At which biaxial strain in its plane does the density of states near the Fermi level of NbSeS (single layer) reach 0.971 states/eV per atom, within 0.005 states/eV per atom? This is answered here by calculations with PBE in CP2K 2026.2. For reference, the available settings are 0, +1, +2 and +3 %, and no others.

A first run is made at 0 %. The result is 0.939 states/eV per atom.

Since the first run already used the outermost setting and fell short, only one side of the range is left to try. With +1 %, the value comes out at 0.968 states/eV per atom. This falls within the tolerance, so the search is complete.